Finding the biaxial strain in the (0001) plane at which AlGa6As4N3 (R3m) reaches a target mean nearest-neighbour distance

Target: a mean nearest-neighbour distance of 2.179 Å for AlGa6As4N3 (R3m), within 0.001 Å. Setting to vary: biaxial strain in the (0001) plane. Each value is calculated with PBE+D3(BJ) in CP2K. The available settings are -1, 0, +1 and +2 %. No other values can be run.

At 0 %, the first run gives 2.173 Å.

So far the value is too low. Physics helps here: stretching a crystal usually moves its atoms apart. The next run therefore uses +2 % and gives 2.183 Å.

From the last two runs, a linear estimate gives about +1.2 %. The closest setting we can use is +1 %. This gives 2.178 Å.

The tolerance is met, and no further run is needed.